Target mean nearest-neighbour distance within crystals of space group P3m1 that contain carbon

This search goes through 9 crystals of space group P3m1 that contain carbon looking for a mean nearest-neighbour distance of 2.012 Å (tolerance 0.007 Å). Each candidate is calculated on its own, using SevenNet-l3i5 in SevenNet. Here is the mean atomic mass for every candidate, known before the search:

```
candidate  mean atomic mass (u)
NbVCN                        42
TiMo2SiC4                    39
HfV2CN2                      53
Ta2VCN2                      75
HfSiC2                       58
TiSiC2                       25
TiGeC2                       36
CrWCN                        65
ZrSiC2                       36
```

In earlier results for crystals of space group P3m1 that contain carbon, those with a higher mean atomic mass mostly showed a larger mean nearest-neighbour distance. So we lean on the mean atomic mass when choosing. The first run is HfV2CN2, giving 2.120 Å. The last result is above the target, so the search moves to a lower mean atomic mass. TiGeC2, with 36 u, gives 2.008 Å. That matches 2.012 Å within the tolerance, so this is our crystal.